### Si2Ge (P-3m1): adjusting the strain along [1-100] under uniaxial stress to match a given maximum zone-centre phonon frequency without LO shift

Here is a search problem. For Si2Ge (P-3m1), at which strain along [1-100] under uniaxial stress does the maximum zone-centre phonon frequency without LO shift come to 499.2 cm⁻¹ within 0.6 cm⁻¹? The runs use PET-MAD-S 1.6 in UPET 0.3.1. The available settings are limited to -2.4, -1.2, 0, +1.2 and +2.4 %.

The first run, at 0 %, gives 490.2 cm⁻¹. Since the result is too low and one point says nothing about the trend, we also try -1.2 %. This gives 493.4 cm⁻¹. A straight line through the last two runs reaches the target at about -3.4 %. The nearest available setting is -2.4 %, and it gives 499.6 cm⁻¹. This meets the target of 499.2 cm⁻¹ within the tolerance, which took three runs in all.